**Finding the pressure at which InCu3O2 (R-3m) reaches a wanted lattice parameter c**

This search targets a lattice parameter c of 9.640 Å (within 0.006 Å) for InCu3O2 (R-3m), varying the pressure. All runs use PBEsol in SIESTA 5.4.2. Runs can be performed at 0, 2.5, 5, 7.5 and 10 GPa, but not at any intermediate setting.

We start at 0 GPa, which gives 9.725 Å. Because pressure usually shortens the lattice parameters, a value that is too high points toward 5 GPa. That run gives 9.644 Å. This matches the target of 9.640 Å within the tolerance, so the search ends.